## Which of the crystals that contain selenium has the wanted volume per atom

This entry searches 10 crystals that contain selenium for one with a volume per atom of 26.4 Å³, within 0.3 Å³. Candidates are calculated one by one with PBE in VASP.

The mean atomic mass is known for all candidates and is given here.

```
candidate           mean atomic mass (u)
Ge3SbSe (P4/mmm)                      84
InAg9Te8Se2 (P1)                     113
MgCd2TeSe2 (P-3m1)                    89
TiMoSe4 (P-3m1)                       77
Cd4Se (P4/mmm)                       106
Mg3Se (Cu3Au type)                    38
Cs2NdSe (P4/nmm)                     122
SnSe3 (Fm-3m)                         89
AsSe4 (I4/m)                          78
Be2CdSe3 (Cmc2_1)                     61
```

In earlier data on crystals that contain selenium, candidates whose mean atomic mass is higher mostly also have a volume per atom that is larger. The next pick relies on this.

Run 1 is TiMoSe4. Its volume per atom comes out as 23.3 Å³. Below the target. A higher mean atomic mass is needed, so Ge3SbSe comes next, with 84 u. Its result is 26.9 Å³. A straight line through the last two results puts the target at a mean atomic mass of about 83 u. Of the candidates left, AsSe4 comes nearest, with 78 u. It gives 26.0 Å³. The search ended without a match after three runs. The results so far and the search rule place the wanted mean atomic mass between 78 u and 84 u. None of the untried candidates falls in that range. The closest result was that of AsSe4, with 26.0 Å³.